At what biaxial strain in the (100) plane does WMoAs2P2 (Cm) reach a density of 8.60 g/cm³, within 0.02 g/cm³? Calculations with PBEsol in VASP can answer that, as follows. The set of settings is fixed at -1, 0, +1 and +2 %, and runs outside that set are not possible.

Starting at 0 %, the calculation gives 8.72 g/cm³.
So far the result is too high, and because stretching a crystal usually lowers its density, the search moves to +1 %. That run gives 8.60 g/cm³.
This result is close enough to 8.60 g/cm³, and the search ends after two runs.